# Selection of crystals of four elements by estimated Vickers hardness

The target is an estimated Vickers hardness of 17.0 GPa, with a tolerance of 0.5 GPa. The candidates are 11 crystals of four elements. The estimated Vickers hardness comes from MACE-MPA-0 calculations in MACE, one crystal at a time. For each candidate, the mean nearest-neighbour distance is known from earlier calculations. The values follow.

| candidate | mean nearest-neighbour distance (Å) |
|---|---|
| GaIn5Sb3As3 (Cm) | 2.7042 |
| Al2Ga2Sb3As (Pm) | 2.5910 |
| Al3BSb2As2 (Amm2) | 2.3697 |
| Ga4In4As5P3 (P3m1) | 2.5059 |
| AlGa2SbAs2 (Pm) | 2.5106 |
| AlIn2BSb4 (P-4m2) | 2.6225 |
| Al2GaBAs4 (Pmm2) | 2.3586 |
| Si3GeSnC5 (C222_1) | 1.9455 |
| AlGa3Sb2As2 (Amm2) | 2.5521 |
| Si3Ge5Sn2C10 (C2) | 1.9837 |
| AlGa2InSb4 (Pmm2) | 2.7016 |

Earlier data on crystals of four elements link the mean nearest-neighbour distance to the estimated Vickers hardness. A larger mean nearest-neighbour distance there mostly means a lower estimated Vickers hardness. This directs the search.

First candidate: Ga4In4As5P3, with an estimated Vickers hardness of 4.1 GPa.

Too low. Si3GeSnC5 is chosen next for its smaller mean nearest-neighbour distance of 1.9455 Å. The result is 16.8 GPa.

Si3GeSnC5 meets the target with 16.8 GPa.